### Finding a crystal with a chosen ionisation energy among films that contain selenium

Which of 12 films that contain selenium has an ionisation energy of 5.703 eV, within 0.050 eV? We calculate the ionisation energy with PBE in GPAW, one candidate at a time. The table below gives the mean nearest-neighbour distance for each candidate, taken from earlier calculations.

| candidate | crystal structure | film | mean nearest-neighbour distance (Å) |
|---|---|---|---|
| MgCdSeS(11-20) | R3m | 4.2 Å | 2.4447 |
| AlGaSe3(010) | Cc | 10.3 Å | 2.3876 |
| Sn3TeSe2(100) | Immm | 8.7 Å | 2.8412 |
| Zn2CdSe2S(010) | Cm | 8.1 Å | 2.3941 |
| Mg2GeSe3(11-20) | P-3m1 | 7.9 Å | 2.5801 |
| Ge3TeSeS(010) | Cm | 8.0 Å | 2.5527 |
| Sc2GeTe2Se2(100) | Imm2 | 8.6 Å | 2.6782 |
| ZnCd2Se3(100) | I-4m2 | 4.3 Å | 2.5052 |
| Cd7Se2S5(110) | – | 15 Å, Se at the surface | 2.5449 |
| Pb2TeSe(11-20) | R-3m | 9.0 Å | 2.9330 |
| GaTlTeSe(100) | P4/mbm | 4.2 Å | 2.7228 |
| GaCuSeS(11-20) | P3m1 | 5.9 Å | 2.3386 |

Among films that contain selenium, a larger mean nearest-neighbour distance usually goes with a lower ionisation energy, according to earlier results. This helps us decide which candidate to try next. The first candidate is Pb2TeSe(11-20), and its ionisation energy comes out at 4.784 eV. That is too low, so next we take a crystal with a smaller mean nearest-neighbour distance: Sc2GeTe2Se2(100), whose mean nearest-neighbour distance is 2.6782 Å. It gives 4.626 eV. The result for Sc2GeTe2Se2(100) moved away from the target, against the rule of thumb, so mean nearest-neighbour distance is not all that matters. The search goes on. We are too low, which points to a crystal with a smaller mean nearest-neighbour distance. With 2.3876 Å, AlGaSe3(010) fits, and it gives 5.962 eV. A linear estimate from the last two results suggests a mean nearest-neighbour distance of roughly 2.4439 Å. MgCdSeS(11-20), with 2.4447 Å, is the nearest candidate left, and its result is 6.242 eV. MgCdSeS(11-20) did not behave as the rule of thumb suggested: its result moved away from the target. So the mean nearest-neighbour distance is not the whole story, and we keep searching. We are too high, which points to a crystal with a larger mean nearest-neighbour distance. With 2.5801 Å, Mg2GeSe3(11-20) fits, and it gives 4.866 eV. From a straight line through the previous two results, the target should sit at a mean nearest-neighbour distance near 2.4977 Å. The best match left is ZnCd2Se3(100), whose mean nearest-neighbour distance is 2.5052 Å, and it gives 5.695 eV. That makes this crystal the one we wanted, and the search is done.